### Biaxial strain in the (0001) plane required for a given in-plane stress of RhRu9 (P-6m2)

For RhRu9 (P-6m2), the biaxial strain in the (0001) plane is varied until the in-plane stress equals -10.22 GPa within 2.00 GPa. Each run uses PBEsol in Quantum ESPRESSO. The available settings are restricted to -2.4, -1.2, +1.2 and +2.4 %.

The search starts at +1.2 %, which gives 7.93 GPa. So far the result is too high. It is known that more stretching needs more tensile stress. The next setting is therefore -1.2 %, and it yields -9.27 GPa. This meets the target of -10.22 GPa within the tolerance, and the search is complete after two runs.